Among 8 crystals of space group P2_1/m that contain nitrogen, which reaches a transverse speed of sound of 3.55 km/s to within 0.06 km/s? Calculations with UPET 0.3.1 at the PET-MAD-S 1.6 level, one crystal at a time, decide it.

Each candidate's mean nearest-neighbour distance, from earlier calculations:

| candidate | mean nearest-neighbour distance (Å) |
|---|---|
| Th2BrN2Cl | 2.6397 |
| GeSn2N4 | 1.9228 |
| ZrHfTiN3 | 2.2073 |
| BaSrZn2N2F2 | 2.2715 |
| Ba2ZnAsN | 2.3500 |
| SiGeSnN4 | 1.8047 |
| Zr2HfN3 | 2.2602 |
| SiSn2N4 | 1.8609 |

The choice is guided by earlier results for crystals of space group P2_1/m that contain nitrogen: where the mean nearest-neighbour distance is larger, the transverse speed of sound is mostly lower. First up is SiSn2N4: 2.99 km/s. Below the target, hence SiGeSnN4 next, whose mean nearest-neighbour distance of 1.8047 Å is smaller. Result: 3.58 km/s. The result is within tolerance, so this is the crystal sought, and the search ends after two runs.